**Finding the pressure that gives InAgSO (P3m1) a chosen lattice parameter a**

This section looks for the pressure at which InAgSO (P3m1) has a lattice parameter a of 3.7212 Å. A deviation of 0.0070 Å is allowed. The calculations use PBE in Quantum ESPRESSO. The set of possible settings is 0, 1, 2 and 4 GPa, and no others can be run.

I started at 0 GPa. This gives 3.7746 Å.

So far the result is too high. Since pressure usually shortens the lattice parameters, the next setting should be 1 GPa. The run with 1 GPa gives 3.7539 Å.

A linear estimate from the last two runs puts the target near 2.6 GPa. The closest setting I can use is 2 GPa. The result there is 3.7347 Å.

The direction of the last step was correct. It was just too small. A run further on, at 4 GPa, gives 3.6989 Å.

The target of 3.7212 Å cannot be met with the available settings. It lies between the results of the neighbours 2 GPa and 4 GPa. Both results are outside the tolerance. The nearest is 2 GPa, at 3.7347 Å. The target would be reached at about 2.8 GPa on a straight line between them.

The following table gives each run in the order of calculation.

```
pressure (GPa)   a (Å)
0               3.7746
1               3.7539
2               3.7347
4               3.6989
```